The question is which of 16 crystals of space group R3m has an effective electron mass of 0.569 mₑ, to within 0.020 mₑ. Candidates are calculated one after the other with PBE in SIESTA.

Previous calculations have determined the minimum direct gap of all candidates. The table gives these results.

| candidate | minimum direct gap (eV) |
|---|---|
| Ga3AlAs4 | 0.3 |
| Y2ScInN4 | 1.5 |
| K4ZnBiAs | 0.6 |
| Sc4CdAs4S | 1.4 |
| Al5In2P7 | 1.8 |
| K4ZnSbAs | 0.8 |
| Al5Sb2As2P | 0.6 |
| Ti2Pt2SiGe | 1.2 |
| K4ZnAsP | 0.9 |
| HgPb3Te4 | 0.8 |
| Ga5In2P7 | 0.8 |
| MgCd4S5 | 1.5 |
| ZnAlInO4 | 1.8 |
| ZnAlGaO4 | 1.9 |
| Al8AsP7 | 2.2 |
| Hg2Pb2SeS3 | 1.0 |

Earlier work on crystals of space group R3m links the minimum direct gap to the effective electron mass. Where the minimum direct gap is larger, the effective electron mass is mostly larger as well. This guides the selection.

First, Hg2Pb2SeS3 is examined. Its effective electron mass is 0.222 mₑ. Too low a value calls for a larger minimum direct gap. The candidate Sc4CdAs4S, with 1.4 eV, is calculated next and gives 3.394 mₑ. This result is too high. A crystal with a smaller minimum direct gap is taken next. This is Ti2Pt2SiGe, with a minimum direct gap of 1.2 eV, and it gives 0.560 mₑ. With this result the sought crystal is found. The search is complete.